**Search over biaxial strain in the (0001) plane for a target band gap in YAlO3 (P3m1)**

The question is at which biaxial strain in the (0001) plane the band gap of YAlO3 (P3m1) reaches 4.46 eV, within 0.01 eV. Calculations with HSE06@PBE in GPAW 26.7.0 answer it. Before these calculations, all structures had been relaxed with PBEsol. Runs are available only at -1, 0, +1 and +2 %.

Run one is at 0 % and gives 4.62 eV. This is above the target. A second run at +1 % is needed to see the trend. It gives 4.54 eV. From a straight line through the last two runs, the target lies at about +2.0 %. At +2 %, the nearest setting, the result is 4.46 eV. No further runs are needed. The tolerance is met.